The elastic constant C13 of crystals of space group P3m1: a screening for a specified value

Among 14 crystals of space group P3m1, a crystal with an elastic constant C13 of 13 GPa, within 1 GPa, is sought. Candidates are calculated one after another with rev-vdW-DF2, using VASP. The mean nearest-neighbour distance of each candidate is known from earlier calculations and is listed below.

| candidate | mean nearest-neighbour distance (Å) |
|---|---|
| PbIBr | 3.1265 |
| NbPtSe2S2 | 2.4899 |
| AlBCO | 1.7107 |
| CdIBr | 2.8920 |
| AlSiPS | 2.3013 |
| GeIBr | 2.9030 |
| Ag2PbSbI | 2.8739 |
| SnIBr | 3.0799 |
| SnSeS | 2.6572 |
| Hf2Se3S | 2.6300 |
| WSeS | 2.4729 |
| ZrSO | 2.2736 |
| WMoSe2S2 | 2.4587 |
| CdPb2Cl6 | 2.8347 |

For crystals of space group P3m1, the elastic constant C13 is mostly lower where the mean nearest-neighbour distance is larger, according to earlier results. This relation informs the selection.

1. The search starts with PbIBr, for which the calculation gives 10 GPa.
2. To bring the result up, a candidate with a smaller mean nearest-neighbour distance is needed. The next calculation is for SnIBr, with a mean nearest-neighbour distance of 3.0799 Å, and gives 10 GPa.
3. Because the result lies below the target, the choice falls on a crystal with a smaller mean nearest-neighbour distance, namely GeIBr (2.9030 Å). The calculated value is 10 GPa.
4. This is below the target, so a crystal with a smaller mean nearest-neighbour distance is taken next. The choice is CdPb2Cl6, whose mean nearest-neighbour distance is 2.8347 Å, and it gives 13 GPa.

With this result inside the tolerance, the search identifies this crystal as the one sought.